# Matching a set electron affinity among films that contain zinc

Target: an electron affinity of 4.23 eV, within 0.04 eV, among 11 films that contain zinc. Calculations run one candidate at a time, with PBEsol in GPAW 26.7.0.

Known band gap of the candidates, taken from earlier calculations:

| candidate | crystal structure | film | band gap (eV) |
|---|---|---|---|
| Ca6Zn4S5F10(11-20) | – | 10 Å, Zn at the surface | 2.51 |
| CaZnF4(010) | Cmmm | 3.5 Å | 3.62 |
| Zn3HgS4(010) | Cm | 3.9 Å | 2.55 |
| Sr2ZnWO6(010) | P2_1/c | 11.2 Å | 2.25 |
| ZnAlSbTe(11-20) | R3m | 4.3 Å | 1.75 |
| MgZnCd2S4(11-20) | P3m1 | 4.0 Å | 2.76 |
| VZn2BAs4(100) | I-4 | 5.3 Å | 0.26 |
| MgZn2HgS4(11-20) | P3m1 | 9.8 Å | 1.81 |
| ZnSiAs2(110) | I-42d | 7.9 Å | 0.54 |
| Ta2ZnO6(100) | P4_2/mnm | 4.7 Å | 3.48 |
| MnZnTe2(11-20) | R3m | 4.3 Å | 0.51 |

Guide for the choice: in earlier results for films that contain zinc, band gap and electron affinity mostly move in opposite directions, a larger band gap with a smaller electron affinity.

1. The search begins with CaZnF4(010), whose electron affinity is 2.91 eV.
2. To raise the result, the next crystal has a smaller band gap: MnZnTe2(11-20), at 0.51 eV. Its calculation gives 4.24 eV.

Found after two runs: this crystal is within the tolerance of the target value.